This section searches for the biaxial strain in the (0001) plane at which ZrCo6SiGe5 (P6mm) has an in-plane stress of 4.29 GPa, within 1.00 GPa. The runs use LAK in VASP 6.6.1. The data set covers -3, -1.5, +1.5 and +3 % and no intermediate settings.

A first calculation at -1.5 % yields -5.45 GPa. It is known that more stretching needs more tensile stress. With the current value too low, the next setting is +3 %, and it gives 8.24 GPa.

A straight line through the last two runs reaches the target at about +1.7 %. The nearest available setting is +1.5 %, which gives 4.47 GPa. Since this lies within the tolerance of the target, no further runs are needed.